At which share of In replaced by Ga does the mean nearest-neighbour distance of InAs (zinc blende) reach 2.464 Å, within 0.009 Å? I answer this question with calculations using SevenNet-0+D3(BJ) in SevenNet. The available data are limited to the settings 0, 25, 50, 75 and 100 %.

The first run, at 25 %, gives 2.547 Å. Being above the target, this result calls for a second run to establish the direction. At 75 % I obtain 2.491 Å.

Drawing a straight line through the two most recent points, I expect the target at about 99 %. The nearest setting I can use is 100 %, giving 2.459 Å. With this result inside the tolerance, no further runs are needed. The search took three runs.